Among 9 crystals that contain molybdenum, we look for one whose volume per atom comes to 12.417 Å³, with a tolerance of 0.200 Å³. We compute the volume per atom candidate by candidate, using r2SCAN-L in VASP.

Before the search, we collect the known mean atomic mass of every candidate in a table.

| candidate | structure | mean atomic mass (u) |
|---|---|---|
| TiMo3N4 | P-6m2 | 48.97 |
| HfMo2 | cubic Laves | 123.46 |
| MoP2 | Cmc2_1 | 52.63 |
| TiTaMo4 | Cmmm | 102.10 |
| TaWMo4 | Cmmm | 124.77 |
| TaMoN | P4/nmm | 96.97 |
| HfMoSi2C4 | P3m1 | 47.33 |
| BaMoO3 | cubic perovskite | 56.26 |
| HfMo2N | Cmmm | 96.10 |

To choose the next candidate, I rely on earlier results for crystals that contain molybdenum: those with a higher mean atomic mass mostly have a larger volume per atom.

For the first candidate, MoP2, we obtain 14.929 Å³. To bring the result down, we look for a crystal with a lower mean atomic mass. HfMoSi2C4, at 47.33 u, gives 12.308 Å³. This matches 12.417 Å³ within the tolerance, so the search ends here after two runs.